The task is to find, among 9 crystals of space group R3 that contain nitrogen, one with an elastic constant C11 of 186 GPa, to within 6 GPa. Each candidate is calculated separately with SevenNet-l3i5 in SevenNet.

Earlier calculations give the formation energy for every candidate, as listed below.

| candidate | formation energy (eV/atom) |
|---|---|
| Zr3Si3N8 | −1.111 |
| Hf3Si3N8 | −1.201 |
| Si3Pb3N8 | 0.233 |
| ScIn5N6 | −0.222 |
| ScAl5N6 | −1.463 |
| Al5GaN6 | −1.296 |
| Si3Ge3N8 | −0.518 |
| GaIn5N6 | −0.030 |
| Sc2AlN3 | −1.572 |

For crystals of space group R3 that contain nitrogen, previous results suggest a simple guide: where the formation energy is higher, the elastic constant C11 is mostly lower. The candidates are picked with this in mind.

1. First calculated is ScAl5N6, and the result is 324 GPa.
2. Since the result lies above the target, we turn to a crystal with a higher formation energy. This is GaIn5N6, at −0.030 eV/atom, and it gives 210 GPa.
3. Because this is too high, we try Si3Pb3N8, which has a higher formation energy (0.233 eV/atom), and obtain 187 GPa.

This crystal meets the target of 186 GPa, and the search stops after three runs.